Our aim was to find a candidate among 11 crystals of space group I4/mcm with a transverse speed of sound within 0.10 km/s of 3.71 km/s. The calculations were done one crystal at a time in UPET 0.3.1 with PET-OMAD-S.

From earlier calculations we already know the volume per atom for every candidate. These values are shown here:

| candidate | volume per atom (Å³) |
|---|---|
| KBrF4 | 17.777 |
| Hf2Si | 18.223 |
| Mn2B | 8.495 |
| HfV4Si3 | 13.793 |
| BaZrO3 | 14.616 |
| Ta2Be | 14.455 |
| Ta2Co | 15.062 |
| TaV4Si3 | 13.447 |
| Sc2Ir | 19.460 |
| Cr2B | 9.123 |
| InAgI2 | 31.266 |

To pick candidates, we used a trend from earlier results for crystals of space group I4/mcm. There, a larger volume per atom mostly comes with a lower transverse speed of sound. For Mn2B, our first candidate, we get a transverse speed of sound of 4.62 km/s. Since this is too high, the next candidate should have a larger volume per atom. We chose HfV4Si3 (13.793 Å³) and got 3.72 km/s. This crystal fits the target of 3.71 km/s, and the search ends after two runs.